Selecting one of the crystals that contain niobium by elastic constant C11

Using UPET with PET-OMAD-S, the elastic constant C11 is calculated for candidates from 15 crystals that contain niobium, one at a time, until one reaches 69 GPa within 10 GPa.

The volume per atom of each candidate is known from earlier calculations and is listed below.

```
candidate           volume per atom (Å³)
Ba2YNbO6 (Fm-3m)                    14.9
Hf3Ta2Nb2N7 (R3m)                   10.8
TaNbRu2 (P4/mmm)                    15.6
TaNbCN (P31m)                       11.0
NbV3C4 (Pm-3m)                       9.4
HfNbC2 (P4/mmm)                     11.6
LiNbS2 (P6_3/mmc)                   15.4
Nb4W5 (P-3m1)                       16.5
NbCu (CsCl type)                    14.8
Ti3NbGe2 (I4mm)                     15.9
Nb3Al3N8 (R-3m)                     10.8
NaNbO2 (P6_3/mmc)                   10.9
TaNbCu6Se8 (P-42m)                  21.8
Zr2NbC2N (P-3m1)                    11.8
Ta2NbN3 (P-6)                       11.3
```

Earlier results for crystals that contain niobium show that those with a larger volume per atom mostly have a lower elastic constant C11, and this guides the choice of candidates. First to be calculated is Zr2NbC2N, with an elastic constant C11 of 430 GPa. The result lies above the target. The next choice, TaNbCu6Se8, has a larger volume per atom of 21.8 Å³ and gives 75 GPa. This is the crystal that was sought, and the search ends here.